# Finding the pressure that gives BaSnO3 (cubic perovskite) the density I want

The question is at which pressure the density of BaSnO3 (cubic perovskite) reaches 7.397 g/cm³, within 0.040 g/cm³, and PBE calculations in VASP are used to find it. Only 0, 5, 10 and 20 GPa are available as settings for the runs.

At 0 GPa, the first result is 6.928 g/cm³.

Because pressure raises the density, a result that is too low points toward 5 GPa. Running that setting gives 7.162 g/cm³.

Following a linear estimate based on the last two runs, the target lies near 10.0 GPa. The nearest available choice, 10 GPa, gives 7.372 g/cm³.

So 10 GPa is the answer, giving 7.372 g/cm³, and the search needed three runs.